Looking among 10 crystals that contain titanium for a formation energy of -1.03 eV/atom within 0.10 eV/atom. Formation energy is calculated for one candidate at a time, with RPBE in VASP.

The mean nearest-neighbour distance of each candidate is known from earlier calculations.

| candidate | mean nearest-neighbour distance (Å) |
|---|---|
| TiMoGe (R3m) | 2.665 |
| Ti2SnO6 (C222) | 1.842 |
| SrMgTi2O6 (Fm-3m) | 2.125 |
| TiMoN (R3m) | 2.101 |
| HfTiSn2O6 (P4/mmm) | 2.162 |
| TiAlW (P-6m2) | 2.661 |
| HfTiC2 (P4/nmm) | 2.190 |
| Ti4C3N (Pm-3m) | 2.169 |
| Ti2TaNbAl8Ni4 (Fmm2) | 2.589 |
| TiSiO4 (P-3m1) | 1.707 |

Earlier results for crystals that contain titanium show that those with a larger mean nearest-neighbour distance mostly have a higher formation energy. This guides the choice. Start with TiSiO4. Its formation energy is -2.75 eV/atom. That is too low, so the next candidate has a larger mean nearest-neighbour distance: Ti4C3N, with 2.169 Å. It gives -1.06 eV/atom. This crystal meets the target of -1.03 eV/atom within tolerance. Search ends.